### Selecting a crystal by band gap among crystals of space group I-4

PBE calculations in GPAW 26.7.0 are run one candidate at a time to find which of 12 crystals of space group I-4 has a band gap of 2.443 eV, within 0.200 eV. Before these calculations, all structures were relaxed with PBEsol. Each candidate's mean atomic mass is known beforehand and shown in the table below.

<table>
<tr><th>candidate</th><th>mean atomic mass (u)</th></tr>
<tr><td>LiLaW2S8</td><td>64</td></tr>
<tr><td>GaPO4</td><td>27</td></tr>
<tr><td>BPO4</td><td>18</td></tr>
<tr><td>AlPO4</td><td>20</td></tr>
<tr><td>Al5As4P</td><td>47</td></tr>
<tr><td>LaScAlBiO6</td><td>52</td></tr>
<tr><td>MgCd4O5</td><td>55</td></tr>
<tr><td>SiPbS4</td><td>61</td></tr>
<tr><td>YV2InO8</td><td>36</td></tr>
<tr><td>ZnCu2SiSe4</td><td>67</td></tr>
<tr><td>ZnGeSn2N4</td><td>54</td></tr>
<tr><td>GaInCu2S4</td><td>55</td></tr>
</table>

Among crystals of space group I-4, a higher mean atomic mass has mostly gone with a smaller band gap in earlier results. The search uses this as a guide.

For the first candidate, BPO4, the result is 7.477 eV. LaScAlBiO6 follows, as its mean atomic mass of 52 u is higher and the last result was too high. The result is 2.387 eV. The search is complete, since this crystal's result is within the tolerance.